## Target density for ZrZn2 (cubic Laves): search over pressure

For ZrZn2 (cubic Laves), the pressure giving a density of 7.57 g/cm³ within 0.02 g/cm³ is located by calculations with r2SCAN in VASP 6.6.1. Runs can be performed at 0, 2, 4 and 6 GPa, and at no other setting.

Starting at 0 GPa, the calculation returns 7.44 g/cm³. It is known that pressure raises the density. As the value was too low, the search moved to 2 GPa, and the result was 7.57 g/cm³. This meets the target within the tolerance. In total, two runs were needed.